The thickness of a film with (101) faces is varied until the calculated mean nearest-neighbour distance of TiO2 (I4_1/amd) comes within 0.0020 Å of 1.8615 Å. All runs use r2SCAN+D3(BJ)-ATM in the unnamed code. The admissible settings for a run are limited to 3.5, 7, 10.5 and 14 Å.

At 14 Å, the first run yields 1.8707 Å. At the limit of the range the value obtained was higher than required. The search therefore moves inward to 10.5 Å, for which the calculation gives 1.8610 Å. This satisfies the tolerance. In total the search comprised two runs.